## Screening crystals that contain gold by elastic constant C13

I looked for one of 11 crystals that contain gold with an elastic constant C13 of 59 GPa within 3 GPa, calculating the candidates one by one with PET-OMAD-S in UPET 0.3.1. From earlier calculations, the volume per atom of each candidate is as follows:

| candidate | structure | volume per atom (Å³) |
|---|---|---|
| MgZnAu6 | P4/mmm | 16.45 |
| Al4CuAu | I422 | 15.85 |
| NbAuN2 | R-3m | 13.02 |
| YAu2 | I4/mmm | 20.14 |
| LaAuSb2 | P4/nmm | 25.27 |
| AuPd2Te6 | P-31m | 24.29 |
| AuRhPb4 | I422 | 23.38 |
| TiAu | P4/nmm | 16.39 |
| ScAu2 | I4/mmm | 17.80 |
| Cs2AuPBr6 | P4/mmm | 30.53 |
| Al2CuAu | P-3m1 | 16.51 |

Within crystals that contain gold, earlier results point to a lower elastic constant C13 for those with a larger volume per atom in most cases, so I used that as a guide. For ScAu2, the first candidate, the elastic constant C13 came out as 92 GPa. With the result too high, I turned to AuRhPb4, which has a larger volume per atom (23.38 Å³), and obtained 58 GPa. This crystal fits the target, so no further candidates needed checking.